# The work function as a search criterion across sheets that contain iron

This search covers 8 sheets that contain iron. We seek a work function of 7.0 eV within 0.1 eV. Each candidate is calculated in turn with PBE in SIESTA 5.4.2.

Earlier calculations give the mean nearest-neighbour distance of each candidate:

| candidate | mean nearest-neighbour distance (Å) |
|---|---|
| FeCuCl4 | 2.4315 |
| CrFeO4 | 1.9018 |
| MnFeF4 | 2.1210 |
| FePS3 | 2.1595 |
| MnFeBr4 | 2.6652 |
| FeCoO4 | 1.8828 |
| FeI2 | 2.8346 |
| MnFeCl4 | 2.5102 |

For sheets that contain iron, mean nearest-neighbour distance and work function mostly move in opposite directions in earlier results. A larger mean nearest-neighbour distance therefore suggests a smaller work function.

First, FeI2: the work function is 4.7 eV. Since this is too low, a crystal with a smaller mean nearest-neighbour distance is taken next: MnFeF4, with a mean nearest-neighbour distance of 2.1210 Å, which gives 4.9 eV. Since the value is too low, we try FeCoO4. Its mean nearest-neighbour distance of 1.8828 Å is smaller. The result is 7.5 eV. By a straight line through the last two points, the target lies near a mean nearest-neighbour distance of 1.9286 Å. We take CrFeO4, with 1.9018 Å, and obtain 7.0 eV. This crystal matches the target of 7.0 eV. No further candidates are needed.